Identifying, among crystals that contain germanium, a crystal with the required mean nearest-neighbour distance

Calculations with VASP 6.6.1, using PBE, are performed candidate by candidate in order to find which of 9 crystals that contain germanium has a mean nearest-neighbour distance of 2.581 Å, within 0.030 Å.

The table below gives the mean atomic mass of each candidate, which is known in advance.

```
candidate         structure  mean atomic mass (u)
GeSnSb2Te3Se2            Cm                   108
La2CdGe                Amm2                   116
Pd4Ir2SiGe2              Pm                   109
Mn6AlGe              P4/mmm                    54
ScTlGe         half-Heusler                   107
Zr2TiGe             Heusler                    76
Si7Ge4C3                R3m                    37
Si3Ge3Sn2C2            Imm2                    56
ZrGeO4               I4_1/a                    38
```

Among crystals that contain germanium, a higher mean atomic mass has generally gone together with a larger mean nearest-neighbour distance in earlier results. The search makes use of this.

The calculation for Si7Ge4C3, the first candidate, yields 2.111 Å. The next candidate, Si3Ge3Sn2C2, has a higher mean atomic mass, namely 56 u, since the last result was too low. Its value is 2.199 Å. This is too low, so a crystal with a higher mean atomic mass is taken next: Zr2TiGe, whose mean atomic mass is 76 u. It gives 2.920 Å. The search therefore closes here. For the wanted crystal, the evidence gathered thus far and the guiding rule indicate a mean atomic mass somewhere between 56 u and 76 u, and no remaining candidate has one in that interval. The nearest value obtained was 2.920 Å, for Zr2TiGe.